Target: a minimum direct gap of 1.4 eV, give or take 0.1 eV. Candidates: 16 crystals that contain nitrogen. Method: LAK in VASP, one crystal per run. The geometries come from an earlier relaxation with r2SCAN, not from the method used for the values. The table lists the known mean atomic mass of each candidate.

\begin{tabular}{lr}
\hline
candidate & mean atomic mass (u) \\
\hline
ScInN2 (P4/nmm) & 46.95 \\
AlB3PN3 (Cm) & 16.55 \\
Sc3Al2GaN6 (Amm2) & 28.55 \\
ScAlN2 (Cm) & 24.99 \\
Al2InBN4 (Cm) & 29.45 \\
Sc5Al3N8 (C2/m) & 26.11 \\
GaInN2 (I-42d) & 53.14 \\
AlGaIn2N4 (P3m1) & 47.80 \\
AlN (NiAs type) & 20.49 \\
Ga4InN5 (R-3m) & 46.37 \\
Ca2AuN (R3m) & 72.78 \\
AgC2N3 (Cmcm) & 28.99 \\
Ge2SiN4 (I-42d) & 32.77 \\
Y2AlGaN4 (P3m1) & 41.32 \\
Zr3N4 (Fd-3m) & 47.10 \\
Si3Ge2SnN8 (Cc) & 32.88 \\
\hline
\end{tabular}

Among crystals that contain nitrogen, a higher mean atomic mass has mostly gone with a smaller minimum direct gap in earlier results, so the search uses that. Starting with Ca2AuN, we get a minimum direct gap of 1.2 eV. The value falls short. A lower mean atomic mass should help, so AlGaIn2N4, at 47.80 u. It gives 1.1 eV. That is further off, although the mean atomic mass of AlGaIn2N4 pointed the other way. So the mean atomic mass is only a guide. The search continues. Since that is too low, we pick a crystal with a lower mean atomic mass, namely Ga4InN5 at 46.37 u. It gives 1.9 eV. Too high. So next a crystal with a higher mean atomic mass: Zr3N4, whose mean atomic mass is 47.10 u. It gives 1.4 eV. This is the crystal that was sought, with a value matching 1.4 eV.